Screening crystals with the rock-salt structure for a required transverse speed of sound

Using r2SCAN+rVV10 in VASP, we calculate the transverse speed of sound of 13 crystals with the rock-salt structure one by one until we find a value within 0.100 km/s of 2.240 km/s.

The candidates and their known mean atomic mass are listed below.

```json
[
  {"candidate": "PbTe", "mean atomic mass (u)": 167.40},
  {"candidate": "GeSe", "mean atomic mass (u)": 75.80},
  {"candidate": "LiCl", "mean atomic mass (u)": 21.20},
  {"candidate": "PbSe", "mean atomic mass (u)": 143.09},
  {"candidate": "SnS", "mean atomic mass (u)": 75.38},
  {"candidate": "HfN", "mean atomic mass (u)": 96.25},
  {"candidate": "TiAs", "mean atomic mass (u)": 61.39},
  {"candidate": "YBi", "mean atomic mass (u)": 148.94},
  {"candidate": "NaF", "mean atomic mass (u)": 20.99},
  {"candidate": "CdSe", "mean atomic mass (u)": 95.69},
  {"candidate": "NbC", "mean atomic mass (u)": 52.46},
  {"candidate": "TiC", "mean atomic mass (u)": 29.94},
  {"candidate": "PbS", "mean atomic mass (u)": 119.63}
]
```

Among crystals with the rock-salt structure, a higher mean atomic mass has mostly gone with a lower transverse speed of sound in earlier results, and this guides which candidate to try next.

Run 1: NbC, giving 5.206 km/s. That is above the target, so the next candidate should have a higher mean atomic mass: PbTe, whose mean atomic mass is 167.40 u. It gives 1.847 km/s. The last two results, joined by a straight line, indicate a mean atomic mass of about 153.95 u. The next candidate is therefore YBi, whose mean atomic mass of 148.94 u is closest, and the calculation gives 2.166 km/s. This crystal falls within the tolerance of the target, so the search ends with it.